The task is to find, among 14 crystals that contain barium, one whose band gap equals 1.71 eV within 0.10 eV. Each candidate is calculated in turn with VASP at the PBE level.

The mean atomic mass of each candidate is already known and is listed below.

```
candidate	structure	mean atomic mass (u)
Ba2HN	R-3m	72
BaSrCu4O4	I-4m2	54
BaCaHg2O4	P4/mmm	80
BaCrSb2	I4/mmm	108
BaNbSbO6	P312	50
Ba2HfO4	I4/mmm	74
Ba6SiGeI4	Fdd2	119
BaZrAg2Te4	Cmm2	119
Ba2NdIn	Heusler	133
Ba2HfReO6	P4/mmm	74
Ba4AlSn3	Pmm2	117
Ba3HfTi2O9	Amm2	55
Ba2LaIrO6	Fm-3m	70
BaCaTi2O6	P4/mmm	37
```

Among crystals that contain barium, those with a higher mean atomic mass have mostly been found to have a smaller band gap. The choice is guided accordingly. A first calculation is made for Ba2LaIrO6, giving 0.00 eV. The value falls short of the target. Next, BaCaTi2O6 is chosen for its lower mean atomic mass (37 u), and 1.77 eV is obtained. The target, 1.71 eV, is met by this crystal, which is therefore the one sought.